At which strain along [111] under uniaxial stress does the volume per atom of Y2Ge2O7 (Fd-3m) come to 11.05 Å³, within 0.01 Å³? This is answered by r2SCAN calculations carried out in VASP. Runs are restricted to -1.2, 0, +1.2 and +2.4 %, and no other settings can be used.

Starting at 0 %, the result is 11.11 Å³. It is known that stretching a crystal usually gives it more volume. With the current value too high, -1.2 % was therefore chosen next, and 11.05 Å³ was obtained. This result lies within the tolerance of the target value, so no further runs were made.